## Searching crystals of two elements for a target band gap

The question is which of 12 crystals of two elements reaches a band gap of 2.151 eV, within 0.080 eV. I compute the candidates one by one with LDA in FLEUR MaX-R8.1. The geometries used here had been relaxed with HSE06 in advance. For all candidates, the mean atomic mass is known in advance:

| candidate | structure | mean atomic mass (u) |
|---|---|---|
| GeTe | R3m | 100.11 |
| Na3Sb | Fm-3m | 47.68 |
| SiC | P6_3mc | 20.05 |
| SiSn | P6_3mc | 73.40 |
| MgS | zinc blende | 28.18 |
| GaSb | zinc blende | 95.74 |
| SnO2 | fluorite | 50.24 |
| SnS2 | Fd-3m | 60.94 |
| SiGe | P-3m1 | 50.36 |
| ZnO | wurtzite | 40.69 |
| CdSe | zinc blende | 95.69 |
| CdS | zinc blende | 72.23 |

In earlier results for crystals of two elements, the band gap mostly falls as the mean atomic mass rises, so a higher mean atomic mass points to a smaller band gap. I picked candidates on that basis. I start with CdSe, whose band gap comes out at 0.267 eV. That is too low, so I take a crystal with a lower mean atomic mass next: ZnO, with 40.69 u. It gives 0.730 eV. The result is too low. I move to a lower mean atomic mass and try SiC (20.05 u), which gives 2.177 eV. So this crystal is the one I was looking for, found after three runs.